Calculations with MACE-MPA-0 in MACE were made one candidate at a time to find which of 9 crystals that contain strontium had a shear modulus of 46.93 GPa, with a tolerance of 2.00 GPa. The table below lists the formation energy of the candidates, taken from earlier calculations.

```
candidate  structure  formation energy (eV/atom)
Sr2ZrPbO6       P4/m                       −2.61
Sr3BAsO3    P6_3/mmc                       −2.47
SrInSn          Pnma                       −0.50
BaSrAu4O8        I-4                       −1.20
SrHfSi3O9      P-6c2                       −3.23
KSrTaNbO6      F-43m                       −2.88
Ba2SrBiP      P4/mmm                       −0.91
SrZn2AsP        P3m1                       −0.68
SrAlSn      P6_3/mmc                       −0.45
```

Among crystals that contain strontium, a higher formation energy had mostly gone with a lower shear modulus in earlier results. The choice of candidates followed this trend. For SrInSn, the first candidate, the shear modulus was 13.95 GPa. The value lay below the target. The next candidate therefore had a lower formation energy: Sr3BAsO3, with −2.47 eV/atom, which gave 39.71 GPa. By a linear estimate through the last two results, the target lay at a formation energy of about −3.02 eV/atom. Of those not yet calculated, KSrTaNbO6, at −2.88 eV/atom, came closest. It gave 89.79 GPa. A straight line through the two most recent results met the target at a formation energy of about −2.53 eV/atom. Since Sr2ZrPbO6 came nearest with −2.61 eV/atom, it was taken next and gave 68.29 GPa. The search ended without a match. Taken together with the rule that had guided it, the results indicated that the desired crystal would have its formation energy between −2.61 eV/atom and −2.47 eV/atom, yet none of the candidates still untried fell within that range. The nearest value obtained was that of Sr3BAsO3, at 39.71 GPa.